At what pressure does the density of BN (wurtzite) come to 3.591 g/cm³? A result within 0.004 g/cm³ is accepted, and each run is made with MACE-MPA-0 in MACE 0.3.16. The settings at which a calculation may be performed are restricted to 0, 2.5, 5, 7.5 and 10 GPa.

At 2.5 GPa, the calculation yields 3.543 g/cm³. The next setting is fixed by the observation that pressure raises the density. As the present value is too low, the run is made at 7.5 GPa. It gives 3.583 g/cm³. Since the last step did not go far enough, 10 GPa is tried next, in the same direction. The result is 3.603 g/cm³. Between 7.5 GPa and 10 GPa, which are neighbours among the available settings, the result passes through 3.591 g/cm³. Neither value is within the tolerance, however. The setting 7.5 GPa comes closest, giving 3.583 g/cm³. If a straight line is drawn between the two results, the target is met at about 8.5 GPa.

The runs are collected in the following table, in the order in which they were made.

```
pressure (GPa)	density (g/cm³)
2.5	3.543
7.5	3.583
10	3.603
```